The aim is to find the pressure at which the Debye temperature of BP (zinc blende) reaches 1099 K, to within 3 K. The Debye temperature is calculated with PBEsol in VASP 6.6.1. Calculations are available only at the following settings: 0, 5, 10 and 20 GPa.

A first calculation at 0 GPa gives 1066 K.

With the first value too low at an end of the available range, all remaining settings lie on one side of it. Next comes 5 GPa, at which the result is 1083 K.

Drawing a straight line through the last two results gives about 9.7 GPa for the target. The run is made at 10 GPa, the nearest available setting, and yields 1098 K.

The result agrees with the target of 1099 K within the tolerance, so the search stops here.